What biaxial strain in the (11-20) plane brings the minimum direct gap of AlN (wurtzite) to 4.53 eV? We accept anything within 0.01 eV and find it with LDA calculations in ABINIT. The list of possible settings is short: -2.4, -1.6, -0.8 and 0 %. Nothing outside that list can be run.

At -0.8 %, our first calculation comes out at 4.55 eV. The value is above the target, and one point doesn't show us the direction. A second run at -2.4 % gives 4.62 eV. From the last two runs, a linear estimate says about -0.34 %. We go to 0 %, as close as we can get, and the result is 4.49 eV. There is no setting left to try. Between -0.8 % and 0 %, which are neighbours, the result passes 4.53 eV, but both runs fall outside the tolerance. We report -0.8 % as the closest, with 4.55 eV, and note that a straight line between the two results gives about -0.53 %.